# Which number of layers gives ZnCl2 (R-3m) the wanted electron affinity

At which number of layers does ZnCl2 (R-3m) have an electron affinity of 3.56 eV, within 0.01 eV? The calculations below, done with rev-vdW-DF2 in Quantum ESPRESSO, answer this. The setup allows runs at 1, 2, 3 and 4 layers and at no other settings.

Starting at 2 layers gives 3.74 eV. This is above the target, and the direction is not yet known. A second run at 1 layer gives 3.56 eV. That is within the tolerance of the target, so the search ends here.